## Tuning the lattice parameter a of Al (fcc) by pressure

Al (fcc): which pressure gives a lattice parameter a of 3.912 Å, to within 0.005 Å? Calculations with r2SCAN in VASP 6.6.1 should answer this. Only 0, 3, 6 and 9 GPa can be run, and nothing else is available.

Run 1, at 0 GPa, gives 3.989 Å. 6 GPa next, because the value is too high and pressure usually shortens the lattice parameters. Result: 3.915 Å. Inside the tolerance, so search finished. Total: two runs.